## Screening of crystals that contain tin for a chosen value of the band gap

The aim is to find, among 11 crystals that contain tin, one with a band gap of 1.9 eV to within 0.1 eV. I compute the band gap for one candidate at a time using PBE in GPAW. Before these calculations, I relaxed the crystal structures with a different method, LDA.

The mean atomic mass is already known for every candidate and is listed below.

\begin{tabular}{lrr}
\hline
candidate & structure & mean atomic mass (u) \\
\hline
Pt3SnS4 & Pmmm & 104 \\
TiSnPb2O6 & P4/mmm & 68 \\
SiGeSnPb & Pmm2 & 107 \\
Cd2SnTeSe2 & I4/mmm & 105 \\
Ge2SnO6 & C222 & 40 \\
Hf3GeSn4N8 & Pm & 75 \\
TiSnPb2O6 & P4mm & 68 \\
TiSnO4 & I-4m2 & 38 \\
KLaSn2O6 & P4/mmm & 51 \\
Sn4SeS7 & R3m & 65 \\
Zr3Ag3Sn2 & P4mm & 104 \\
\hline
\end{tabular}

Since earlier results for crystals that contain tin mostly pair a higher mean atomic mass with a smaller band gap, I use the mean atomic mass to pick which candidate to try. Pt3SnS4 is calculated first and gives 0.0 eV. With the result below the target, I move to Sn4SeS7, whose mean atomic mass of 65 u is lower. The calculation gives 0.9 eV. The value lies below the target, so I select Ge2SnO6, with a lower mean atomic mass of 40 u. I find 2.8 eV. A linear estimate from the last two points gives a mean atomic mass of about 52 u. I therefore calculate KLaSn2O6, with 51 u the closest remaining, and get 1.9 eV. This crystal is the one sought, as its value is close enough to 1.9 eV to meet the tolerance.